The question is which biaxial strain in the (0001) plane brings the minimum direct gap of Si5GeC6 (P3m1) to 2.93 eV, within 0.01 eV. Calculations with PBEsol in GPAW 26.7.0 answer it. The set of possible settings is limited to -4.5, -3, -1.5 and 0 %.

Run one is at -1.5 %. It gives 2.99 eV.

The value exceeds the target. One run cannot show which way to go. A second run at -3 % gives 2.93 eV. The value falls inside the tolerance. The search took two runs in all.